## The Young's modulus of crystals of space group P6_3/mmc that contain tin compared with a target value

Which of 11 crystals of space group P6_3/mmc that contain tin has a Young's modulus of 58.64 GPa, within 3.00 GPa? The Young's modulus is calculated for one candidate at a time, with MACE-MPA-0 in MACE 0.3.16.

Earlier calculations provide the volume per atom of every candidate. The values are shown below.

```
candidate	volume per atom (Å³)
Na2AgSn	26.3
Li9Sn4	19.0
ZrNi2Sn	16.1
Mg3Sn	22.8
CoCuSn	14.5
SrSnPb	34.6
MgCu2Sn	16.8
SrLiSn	29.0
Cu3Sn	14.5
LiCuSn	17.2
CuAg2Sn3	22.5
```

In the earlier results for crystals of space group P6_3/mmc that contain tin, the Young's modulus was mostly lower for crystals whose volume per atom is larger. This trend guided the order in which candidates were examined.

The search begins with CuAg2Sn3, which gives 30.21 GPa.

Since the value is too low, a candidate with a smaller volume per atom is chosen. Li9Sn4 (19.0 Å³) gives 44.84 GPa.

A straight line through the last two results puts the target at a volume per atom of about 15.7 Å³. Of the remaining candidates, ZrNi2Sn comes closest (16.1 Å³), and it gives 199.50 GPa.

The straight line through the two latest results indicates a volume per atom of about 18.7 Å³. Among those left, LiCuSn, at 17.2 Å³, is nearest. It yields 52.64 GPa.

The last value lies below the target. Moving to a smaller volume per atom, MgCu2Sn (16.8 Å³) is calculated, and 56.56 GPa is obtained.

The target 58.64 GPa is thereby met, so this crystal was taken as the one looked for.